# Finding the biaxial strain in the (001) plane at which Ge2TeS (Cm) has a desired band gap

This study addressed the biaxial strain in the (001) plane required for a band gap of 0.294 eV in Ge2TeS (Cm), within 0.010 eV. The band gap was calculated with r2SCAN using GPAW. Only the settings -2, -1, 0, +1 and +2 % were available for the calculations.

The search began at 0 %, which gave 0.459 eV. With the value above the target and only one run available, the direction was unknown. A second run at −2 % gave 0.576 eV. A linear estimate from the last two runs placed the target near +2.8 %. The run at +2 %, the closest available setting, yielded 0.300 eV. This met the target of 0.294 eV within the tolerance, completing the search after three runs.

The runs described above were made in the order shown below.

\begin{tabular}{lr}
\hline
strain (\%) & band gap (eV) \\
\hline
0 & 0.459 \\
-2 & 0.576 \\
2 & 0.300 \\
\hline
\end{tabular}